Calculations with PET-MAD-S 1.6 in UPET were used to find the biaxial strain in the (001) plane giving Co2SbAsS2 (P2_1) a volume per atom of 15.194 Å³, within 0.040 Å³. Runs were possible only at the following settings: -1.6, -0.8, 0, +0.8 and +1.6 %.

The run at 0 % came first and gave 15.551 Å³. The value so far was too high. Since stretching a crystal usually gives it more volume, the next run used -0.8 %, which gave 15.361 Å³. From the last two runs, a linear estimate pointed to about -1.50 %. At -1.6 %, the nearest setting available, the result was 15.168 Å³. This was close enough to 15.194 Å³, and the search was closed after three runs.